To find the share of Se replaced by S that brings the lattice parameter a of GaSe (R3m) to 6.3386 Å (tolerance 0.0200 Å), we ran a series of rVV10 calculations in the unnamed plane-wave code. Within this study, runs can be made at 0, 25, 50, 75 and 100 % and at no other setting.

We started at 0 %, which gives 6.6611 Å. 25 % was tried next, because the first run, made at the end of the range of settings, gave a value that was too high and left candidates on one side only. It gave 6.5751 Å. Linear estimation from the last two results places the target near 94 %, so we ran 100 %, which yields 6.3255 Å. The result agrees with the target of 6.3386 Å within the tolerance, so the search stopped here.